A wanted isotopically pure lattice thermal conductivity at 300 K among crystals that contain magnesium

For 11 crystals that contain magnesium, an isotopically pure lattice thermal conductivity at 300 K of 9.9 W/(m K) is sought, within 1.0 W/(m K). One candidate at a time is calculated, using PET-MAD-S 1.6 in UPET 0.3.1.

Values of Debye temperature from earlier calculations are available for all candidates. They are shown here.

| candidate | elastic Debye temperature (K) |
|---|---|
| Mg2AsN3 (Cmc2_1) | 651 |
| MgZn4O5 (I-4m2) | 419 |
| MgO (wurtzite) | 577 |
| MgSe (rock salt) | 402 |
| MgSe (zinc blende) | 260 |
| MgSe (wurtzite) | 258 |
| MgZn3Te2Se2 (P3m1) | 234 |
| KMgF3 (cubic perovskite) | 581 |
| MgHgSe2 (P-4m2) | 182 |
| MgZn4S5 (I-4m2) | 354 |
| MgCdSeS (Pmm2) | 239 |

For crystals that contain magnesium, earlier results indicate that Debye temperature and isotopically pure lattice thermal conductivity at 300 K mostly rise together. The candidates are chosen with this in mind.

A first calculation is made for MgSe (rock salt). It gives 11.0 W/(m K).

This is too high. So a crystal with a lower Debye temperature is taken next: MgZn4S5, with 354 K. It gives 20.5 W/(m K).

For MgZn4S5, the value moved the wrong way. The Debye temperature is therefore not the only factor. The search goes on. To bring the value down, the search moved to a lower Debye temperature: MgSe (zinc blende), with 260 K, gave 29.7 W/(m K).

Against the rule of thumb, MgSe (zinc blende) led away from the target. Clearly, the Debye temperature does not decide everything. Further candidates are tried. With the result above the target, the search moves to a lower Debye temperature and takes MgZn3Te2Se2 (234 K), which gives 9.3 W/(m K).

The crystal sought has therefore been found.